## Which of the crystals that contain chlorine has the wanted bulk modulus

The task is to find, among 13 crystals that contain chlorine, one whose bulk modulus is 46.77 GPa, within 3.00 GPa. I calculate candidates one by one with AM05 in SIESTA 5.4.2. Earlier calculations give the volume per atom for each candidate, listed below.

| candidate | structure | volume per atom (Å³) |
|---|---|---|
| PbClF | P4/nmm | 20.383 |
| NaCaLaCl6 | P312 | 28.216 |
| MgZr2As3Cl | P4/mmm | 21.673 |
| BaClF | P4/nmm | 23.438 |
| K4ICl3 | Pm-3m | 36.285 |
| K4I3Cl | Pm-3m | 42.817 |
| K2ICl | P4/mmm | 39.735 |
| KCl | rock salt | 32.209 |
| CaClF | P4/nmm | 17.108 |
| LiBiCl6 | R-3 | 24.520 |
| CsCl | CsCl type | 35.175 |
| SnClF | P4/nmm | 19.463 |
| MgZr2N3Cl | P4/mmm | 13.601 |

Among crystals that contain chlorine, a larger volume per atom mostly goes with a lower bulk modulus, according to earlier results. That guides which candidate I try. First comes KCl. Its bulk modulus is 16.13 GPa. Since the result lies below the target, I pick LiBiCl6, whose volume per atom is smaller at 24.520 Å³. It gives 17.54 GPa. Too low, so I move to a smaller volume per atom. CaClF has 17.108 Å³ and comes out at 55.18 GPa. A linear estimate places the target at a volume per atom near 18.764 Å³. Among the remaining crystals, SnClF with 19.463 Å³ is closest. It gives 54.06 GPa. The value is too high. Next is MgZr2As3Cl, with a larger volume per atom of 21.673 Å³, and it gives 86.51 GPa. MgZr2As3Cl goes the wrong way, contrary to the rule of thumb. The volume per atom alone does not decide the result. Since the result lies above the target, I pick BaClF, whose volume per atom is larger at 23.438 Å³. It gives 47.01 GPa. That is within the tolerance, so this is the crystal the search was for.